This report tracks a search for the biaxial strain in its plane that brings the minimum direct gap of Sb2SeS2 (single layer) to 1.90 eV within 0.01 eV, using HSE06@PBE in GPAW. Relaxation of the structures was done earlier, with r2SCAN. At present, runs can be done only at -1.5, 0, +1.5 and +3 %.

The first result, at 0 %, is 1.81 eV.

The value is too low, but a single run cannot tell which way to move. At +1.5 % we get 1.73 eV.

A straight line through the last two results meets the target at about -1.7 %, so we run at the nearest available setting, -1.5 %, and get 1.90 eV.

This is close enough to the target, and the search ends after three runs.